### Selection of sheets that contain indium by minimum direct gap

This memo describes a search among 8 sheets that contain indium for one with a minimum direct gap of 2.4 eV, within 0.1 eV. Candidates are calculated one by one with MS2 in GPAW 26.7.0.

The table below lists the mean nearest-neighbour distance of each candidate, as known from earlier calculations.

| candidate | mean nearest-neighbour distance (Å) |
|---|---|
| GaInSe2 | 2.5553 |
| ScInTeSe2 | 2.7559 |
| GaIn3Se4 | 2.5709 |
| GaInTe2 | 2.6733 |
| InGeBiTe4 | 2.9266 |
| InSbSe3 | 2.7523 |
| GaIn3S4 | 2.4516 |
| GaIn3Te4 | 2.7143 |

Previous results for sheets that contain indium suggest that a larger mean nearest-neighbour distance is mostly accompanied by a smaller minimum direct gap. The next candidate is chosen on this basis.

Starting with GaIn3Se4, the calculation yields a minimum direct gap of 2.1 eV. To raise the result, the next crystal has a smaller mean nearest-neighbour distance: GaIn3S4, at 2.4516 Å. Its calculation gives 2.4 eV. This crystal meets the target of 2.4 eV within the tolerance and is the one sought.